# Screening of crystals that contain aluminium for a chosen Debye temperature

I wanted to find which of 12 crystals that contain aluminium has a Debye temperature of 486 K, within 20 K, calculating the Debye temperature for one candidate at a time with PET-OMAD-S in UPET 0.3.1.

From earlier calculations I already have the volume per atom for every candidate, as shown in the following table.

| candidate | structure | volume per atom (Å³) |
|---|---|---|
| BeAl2Rh3 | P-3m1 | 12.3 |
| AlB3P4 | P3m1 | 13.4 |
| AlGaIn2Sb3As | Cm | 30.0 |
| AlAgTe2 | I-42d | 30.0 |
| Zr2AlRh4Pb | R-3m | 16.5 |
| ScZnAlPd | F-43m | 15.7 |
| Y2ScAlN4 | P2/m | 12.1 |
| AlCuTe2 | I-42d | 27.0 |
| Al2Ir | P4/mmm | 16.9 |
| BaSr2Al3Ge3H3 | R3 | 19.4 |
| Al3Ga2BP6 | P3m1 | 18.8 |
| GaAlN2 | P3m1 | 10.9 |

To choose among the candidates, I rely on earlier results for crystals that contain aluminium, which show that those with a larger volume per atom mostly have a lower Debye temperature.

I began with Y2ScAlN4, whose Debye temperature I calculated as 656 K.

To bring the value down, I picked Al2Ir, with a larger volume per atom (16.9 Å³), and got 396 K.

From a straight line through the last two results, the target lies at a volume per atom of about 15.2 Å³. The run for ScZnAlPd, the nearest remaining candidate at 15.7 Å³, gave 315 K.

The result for ScZnAlPd moved away from the target, against the rule of thumb, so volume per atom alone does not settle the matter. I continued the search. To bring the value up, I picked BeAl2Rh3, with a smaller volume per atom (12.3 Å³), and got 496 K.

This crystal is the one I was looking for.